The question addressed here is what strain along [100] under uniaxial stress gives Mo2N (I4_1/amd) a density of 9.257 g/cm³, within 0.006 g/cm³. It is answered by a sequence of MACE-MPA-0 calculations in MACE 0.3.16. Calculations are available only at the following settings: -0.75, 0, +0.75 and +1.5 %.

At 0 %, the initial calculation yields 9.270 g/cm³. So far the result is too high. It is known that stretching a crystal usually lowers its density. The search therefore moves to +0.75 %, which yields 9.242 g/cm³. No available setting meets the tolerance. The target of 9.257 g/cm³ lies between the results for the neighbouring settings 0 % and +0.75 %, but neither is close enough. The closer of the two is 0 %, with 9.270 g/cm³. Linear interpolation between the two results reaches the target at about +0.35 %.